Our task is to find, among 11 films that contain silicon, a crystal with a work function of 4.542 eV, within 0.040 eV. Each candidate gets its own LDA calculation in VASP.

From earlier calculations we already have the mean nearest-neighbour distance of each candidate, and we put them in a table.

<table>
<tr><th>candidate</th><th>crystal structure</th><th>film</th><th>mean nearest-neighbour distance (Å)</th></tr>
<tr><td>MgAl2InSi2(100)</td><td>Pmn2_1</td><td>7.9 Å</td><td>2.614</td></tr>
<tr><td>Hf2Ti3Si5(010)</td><td>–</td><td>10 Å, Hf at the surface</td><td>2.606</td></tr>
<tr><td>MnSi(001)</td><td>P2_13</td><td>4.4 Å</td><td>2.312</td></tr>
<tr><td>Mg2PtSi(10-10)</td><td>P6_3/mmc</td><td>7.4 Å</td><td>2.520</td></tr>
<tr><td>Zr2Ti3Si5(010)</td><td>–</td><td>10 Å, Zr at the surface</td><td>2.612</td></tr>
<tr><td>Co3NiSi2(010)</td><td>P2_1/m</td><td>7.3 Å</td><td>2.256</td></tr>
<tr><td>Ti2Al3Si(001)</td><td>–</td><td>12 Å, Si at the surface</td><td>2.694</td></tr>
<tr><td>TiSi2(010)</td><td>–</td><td>8 Å, Si at the surface</td><td>2.479</td></tr>
<tr><td>Ni2SiGe(010)</td><td>Pmc2_1</td><td>11.2 Å</td><td>2.260</td></tr>
<tr><td>NiPdSiGe(010)</td><td>Pmc2_1</td><td>5.9 Å</td><td>2.327</td></tr>
<tr><td>Hf10Al2Si3(101)</td><td>–</td><td>10 Å, Al at the surface</td><td>2.689</td></tr>
</table>

For films that contain silicon, earlier results tell us something useful: when the mean nearest-neighbour distance is larger, the work function is mostly smaller. So we let the mean nearest-neighbour distance steer the search.

We begin with MnSi(001) and get 4.664 eV.

The result is above the target, so we go for a larger mean nearest-neighbour distance. With NiPdSiGe(010), at 2.327 Å, we get 4.561 eV.

That matches what we want, so this crystal is our answer.